Crystals that contain manganese: selection by maximum lasting d-shell moment

The aim was to find which of 8 crystals that contain manganese had a maximum lasting d-shell moment of 4.161 μB, within 0.100 μB. The maximum lasting d-shell moment was calculated with PBEsol+DMFT in w2dynamics 1.1.5 on the bands of Quantum ESPRESSO 7.5 for one candidate at a time. Structural relaxation had been carried out separately, with PBEsol, prior to these calculations. The calculations assume a paramagnet at 600 K.

Values of the maximum instantaneous d-shell moment for each candidate were available from earlier calculations and are listed in the following table.

| candidate | structure | max. instantaneous moment of a d shell (μB) |
|---|---|---|
| Mn5B2 | C2/c | 2.168 |
| Mn4Al5Co | P4/mmm | 2.771 |
| MnZn2 | P4/mmm | 3.027 |
| Mn4Fe7RhSi4 | P-43m | 3.150 |
| MnGe | P2_13 | 2.293 |
| MnFe | R-3m | 2.131 |
| MnIn2AgSe2S2 | Fmm2 | 4.221 |
| MnPbAsF | P4/nmm | 4.408 |

In earlier results for crystals that contain manganese, crystals whose maximum instantaneous d-shell moment was larger mostly also had a larger maximum lasting d-shell moment. Candidates were chosen with this in mind.

For MnGe, the first candidate, the calculated maximum lasting d-shell moment was 1.273 μB. The value lay below the target, so the search moved to a larger maximum instantaneous d-shell moment. For MnPbAsF, with 4.408 μB, the calculation gave 4.327 μB. A straight line through the last two results put the target at a maximum instantaneous d-shell moment of about 4.293 μB. Of the candidates left, MnIn2AgSe2S2 came nearest, at 4.221 μB, and it gave 4.156 μB. The value agreed with the target of 4.161 μB, so this crystal was taken as the one sought.